This entry records a search for the strain along [1-100] under uniaxial stress at which NaSn2As2 (R-3m) attains a mean nearest-neighbour distance of 2.766 Å to within 0.001 Å, using PET-OMAD-S in UPET. Calculations for this entry are available only at -1.2, 0, +1.2 and +2.4 %.

At −1.2 %, the starting point, the calculation yields 2.753 Å. The value so far is too low, and since stretching a crystal usually moves its atoms apart, the next setting to try is +1.2 %, which gives 2.764 Å.

Since the target has not yet been reached, the search continues in the same direction to +2.4 %, where the result is 2.766 Å. This meets the target of 2.766 Å within the tolerance, and the search is complete.

The following table gathers all of these runs in the order in which they were carried out.

| strain (%) | mean nearest-neighbour distance (Å) |
|---|---|
| −1.2 | 2.753 |
| 1.2 | 2.764 |
| 2.4 | 2.766 |